### In-plane stress of Se (P3_221) as a function of biaxial strain in the (10-10) plane

Question: at which biaxial strain in the (10-10) plane does the in-plane stress of Se (P3_221) reach 1.033 GPa, within 0.100 GPa? Calculations with PBE+D3(BJ) in VASP 6.6.1 answer it. Runs can be made only at -1.6, -0.8, +0.8 and +1.6 %. Settings in between cannot be run.

The search begins at -0.8 %, with a result of -0.524 GPa.

Because more stretching needs more tensile stress and the current value is too low, the next setting to try is +0.8 %. This yields 0.523 GPa.

A straight line through the last two runs reaches the target at about +1.58 %. The nearest available setting is +1.6 %. It gives 1.042 GPa.

The tolerance is met. The search stops here.